### Identifying zinc vacancies with a target defect formation energy

This study searches 14 zinc vacancies for a defect formation energy of 2.3 eV within 0.2 eV. Each candidate is evaluated in turn with PBE as implemented in the unnamed plane-wave code.

Earlier calculations provide the outward shift of the neighbours for every candidate, as summarised in the following table.

```
candidate   crystal structure                                                               defect  mean outward shift of neighbours (Å)
ZnCdO2                   Pmm2  Zn vacancy, +1% biaxial strain in the (100) plane, cell of 31 atoms                                 0.442
ZnAl2Se4                  I-4                                         Zn vacancy, cell of 34 atoms                                −0.082
MgZnSeS                  P3m1                  Zn vacancy (next to 3 S and 1 Se), cell of 47 atoms                                 0.013
Mg2ZnHgO4                Amm2                                         Zn vacancy, cell of 31 atoms                                 0.604
Zn2Cd4PdPt               Pmm2           Zn vacancy (next to 8 Cd, 2 Pd and 2 Zn), cell of 31 atoms                                −0.039
MgZn4CdO6                  Cm                           Zn vacancy (site 1 of 4), cell of 35 atoms                                 0.328
ZnCr2O4              I4_1/amd                                         Zn vacancy, cell of 27 atoms                                 0.097
Mg2ZnCdO4                  Cm                           Zn vacancy (site 1 of 2), cell of 31 atoms                                 0.128
ZnO                  wurtzite                                         Zn vacancy, cell of 35 atoms                                 0.216
Zn2InAgSe4                 Cm                           Zn vacancy (site 1 of 2), cell of 31 atoms                                −0.103
La2ZnNiSb4              P-4m2                                         Zn vacancy, cell of 31 atoms                                −0.237
Zn2SnO4                spinel                                         Zn vacancy, cell of 27 atoms                                 0.164
Mg2ZnCdTe4                 P1                           Zn vacancy (site 1 of 2), cell of 31 atoms                                −0.038
Mg2Zn3O5                  R3m                           Zn vacancy (site 2 of 3), cell of 29 atoms                                 0.243
```

Previous results for zinc vacancies reveal a positive correlation: those with a larger outward shift of the neighbours mostly exhibit a higher defect formation energy. This informs the order of evaluation.

The first candidate, the Zn vacancy in Mg2Zn3O5, gives a defect formation energy of 5.3 eV. Since the result lies above the target, the next candidate should have a smaller outward shift of the neighbours. The choice is the Zn vacancy in Zn2InAgSe4 (−0.103 Å), giving 2.3 eV. The result agrees with 2.3 eV within the tolerance, so this crystal is the one sought.